# Search for a target maximum zone-centre phonon frequency without LO shift among crystals of space group Pm-3m

To identify which of 11 crystals of space group Pm-3m has a maximum zone-centre phonon frequency without LO shift of 1183.46 cm⁻¹ within 30.00 cm⁻¹, we compute the maximum zone-centre phonon frequency without LO shift of individual candidates sequentially with PET-OMAD-S in UPET 0.3.1. The bulk modulus of each candidate, known from earlier calculations, is listed below.

| candidate | bulk modulus (GPa) |
|---|---|
| Zr4CN3 | 231.6 |
| Sc3TiN4 | 234.1 |
| HfTi3CN3 | 250.9 |
| InNi3N | 194.0 |
| ScRh3B | 200.8 |
| CaB6 | 142.0 |
| Ca3SbN | 60.3 |
| SrCa3S | 23.5 |
| Sc3SnB | 84.0 |
| SrB6 | 131.9 |
| Sc3ZrN4 | 206.7 |

Earlier results for crystals of space group Pm-3m show that those with a higher bulk modulus mostly also have a higher maximum zone-centre phonon frequency without LO shift. This tendency guides the choice of candidates.

For the first candidate, CaB6, the calculation yields 1256.25 cm⁻¹. The value lies above the target. The next candidate, SrB6, has a lower bulk modulus of 131.9 GPa and gives 1184.06 cm⁻¹. Its result meets the target of 1183.46 cm⁻¹, so this is the crystal that was looked for.